### Searching among crystals of space group Cmmm for a crystal with a chosen Debye temperature

This search looks among 10 crystals of space group Cmmm for a Debye temperature of 502.8 K within 20.0 K. Each candidate is calculated in turn with PBEsol in VASP.

Each candidate comes with a known mean atomic mass, listed here.

| candidate | mean atomic mass (u) |
|---|---|
| In3Ni2Ag | 95 |
| Al3Cu | 36 |
| Mg3ZnO4 | 25 |
| In3Ni2Au | 110 |
| Mg3ZnS2O2 | 29 |
| Al2CoNi | 43 |
| TiCo2Mo | 65 |
| TiSi | 38 |
| Si2GeSnO8 | 31 |
| In3Ni2Cu | 88 |

For crystals of space group Cmmm, earlier results indicate that Debye temperature mostly falls where mean atomic mass is higher. The search uses this to pick candidates. For the first candidate, In3Ni2Cu, the Debye temperature comes out at 303.7 K. Too low. Next is Al2CoNi, whose mean atomic mass of 43 u is lower, with a result of 520.9 K. Being within the tolerance, this crystal concludes the search.